Among 12 films that contain nickel, we looked for a crystal whose ionisation energy came to 6.89 eV, to within 0.10 eV, running PBE in VASP 6.6.1 for one candidate at a time.

Here is the mean nearest-neighbour distance for each candidate, as known from earlier calculations.

```
candidate          crystal structure                     film  mean nearest-neighbour distance (Å)
NiAs2O6(11-20)                 P-31m                    4.9 Å                                1.805
HfNiSn(110)             half-Heusler                    4.3 Å                                2.495
MgNiO2(10-10)                   R-3m                    3.5 Å                                1.991
LuY2Ni3Sb3(11-20)               P3m1                    9.0 Å                                2.628
NiPt3S4(110)                    Pmmm                   14.9 Å                                2.253
TiNiSi(110)             half-Heusler                    3.9 Å                                2.286
LiNiIO6(11-20)                  P312                    9.9 Å                                1.877
SrTiNi2Sb2(11-20)                R3m                    4.3 Å                                2.456
TiNiO3(0001)                     R-3                   18.4 Å                                1.900
Zn2NiO3(110)                       –  10 Å, Ni at the surface                                1.926
ZrHfNi2Sn2(11-20)                R3m                    4.3 Å                                2.495
LiNiO2(100)                     C2/m                    9.6 Å                                1.916
```

We relied on a trend from earlier results for films that contain nickel: a larger mean nearest-neighbour distance mostly came with a lower ionisation energy. The first candidate was NiAs2O6(11-20), and its ionisation energy came out as 7.12 eV. It was too high, so we went for a crystal with a larger mean nearest-neighbour distance. That was TiNiO3(0001), at 1.900 Å, and it came out at 6.89 eV. That result met the target, and we were done after two runs.